### Matching a target mean nearest-neighbour distance within a set of crystals of space group C2 that contain tin

The task is to identify which of 15 crystals of space group C2 that contain tin has a mean nearest-neighbour distance of 2.450 Å, within 0.040 Å. The mean nearest-neighbour distance is calculated with PBEsol in VASP, one candidate at a time. As a basis for the selection, the table lists the previously known mean atomic mass of each candidate.

```
candidate,mean atomic mass (u)
Cu4SiSn3P8,55
Tl2CuAgSn4P8,81
In2CuAuSn6,120
SiGeSn2O8,39
SiGe2SnO8,35
SiGe4Sn,73
SiSn3O8,43
K2Hg3Sn2S8,78
Ge7Sn5,92
Zn2Cu4GeSnSe8,76
Cu4AuSn,95
Ge3SnO8,39
SiGe2Sn3N8,46
Hf3Si2Ge2SnO16,46
Cu3Au2Sn,117
```

The choice of candidates is guided by earlier results for crystals of space group C2 that contain tin, in which a higher mean atomic mass mostly accompanies a larger mean nearest-neighbour distance.

The search begins with SiSn3O8, which gives 1.902 Å.

Since the result is too low, the search moves to a higher mean atomic mass. The candidate Tl2CuAgSn4P8, whose mean atomic mass is 81 u, gives 2.428 Å.

The search among the crystals is therefore complete, with this crystal meeting the target of 2.450 Å.